Among 10 crystals of three elements, one is sought whose elastic constant C44 equals 48 GPa to within 5 GPa. Candidates are calculated in turn with PBEsol, using the unnamed plane-wave code.

The table below gives, for each candidate, the volume per atom obtained in earlier calculations.

```
candidate	structure	volume per atom (Å³)
InIrO4	I4_1md	11.7
TaV2N3	P-6m2	9.2
Al3SiC2	P6_3/mmc	11.7
HfTaC2	P-3m1	12.2
ZnAu2O4	I4_1/amd	14.1
TiCo6Mo	P-6m2	11.0
Sr3P2O8	R-3m	12.6
GeSnS2	R-3m	21.3
K4CdAs2	R-3m	37.4
Zr4P4C	I4/mmm	23.6
```

Among crystals of three elements, a larger volume per atom has generally gone together with a lower elastic constant C44 in earlier results, and the search makes use of this.

The first calculation concerns Zr4P4C, and the result is 0 GPa.

Since the value is too low, ZnAu2O4 is calculated next, its volume per atom (14.1 Å³) being smaller. The result is 14 GPa.

As the result falls short of the target, the next candidate should have a smaller volume per atom. TiCo6Mo, with 11.0 Å³, gives 125 GPa.

According to a linear estimate, a volume per atom of approximately 13.2 Å³ should meet the target. The nearest of the remaining crystals is Sr3P2O8, whose volume per atom is 12.6 Å³, and the calculation gives 45 GPa.

Since this result is within the tolerance, the crystal in question is the one looked for.